We look for the share of Ti replaced by Pd that brings the maximum gap near the Fermi level of TiO2 (I4_1/amd) to 1.652 eV, with a tolerance of 0.008 eV. The calculations use PBEsol as implemented in the unnamed code. Runs can be carried out at 0, 5.56, 10 and 25 % but not in between or beyond these settings.

We start at 25 %, which gives 1.105 eV. Next came 5.56 %, which gave 1.669 eV. It was chosen because the first run, made at the outermost setting, had produced a value that was too low, leaving only the settings on one side.

With the target bracketed by 5.56 % and 25 %, a run at 10 % is the natural next step, and it gives 1.649 eV. That is within the tolerance, so the search stops here. Between the runs, an interpolation suggests that 1.652 eV is reached exactly at about 9.33 %.